Which of these 12 films with (100) faces has an ionisation energy of 9.37 eV, to within 0.20 eV? We find out by calculating candidates one after another with HSE06 in VASP 6.6.1. Before these calculations, the structures were relaxed with a different method, r2SCAN.

For each candidate, the band gap from earlier calculations is listed below.

| candidate | crystal structure | film | band gap (eV) |
|---|---|---|---|
| Al4InSb4P(100) | I-4 | 9.6 Å | 0.9 |
| Ag2HgGeSe4(100) | I-42m | 14.7 Å | 1.1 |
| LaCuSeO(100) | P4/nmm | 4.0 Å | 2.1 |
| ThSeO(100) | P4/nmm | 4.0 Å | 3.8 |
| Al2Ga3Sb5(100) | Imm2 | 4.3 Å | 1.8 |
| PbO2(100) | rutile | 5.0 Å | 1.9 |
| In2AgAsSe2(100) | I-4m2 | 10.7 Å | 0.2 |
| AlInP2(100) | Pmn2_1 | 4.0 Å | 2.9 |
| HfSiO4(100) | P-42_1m | 4.5 Å | 6.8 |
| YSc4N5(100) | I4/m | 7.2 Å | 1.7 |
| InCd2CuS4(100) | I-42m | 11.3 Å | 1.9 |
| In3As2P(100) | Imm2 | 8.5 Å | 1.7 |

Earlier work on films with (100) faces gives a useful rule of thumb: larger band gap, mostly higher ionisation energy. That is what steers the next pick. The first candidate is In3As2P(100), and its ionisation energy comes out at 5.40 eV. Since the value is too low, we try HfSiO4(100), which has a larger band gap of 6.8 eV. Result: 9.33 eV. This is the crystal we were looking for, so the search stops after two runs.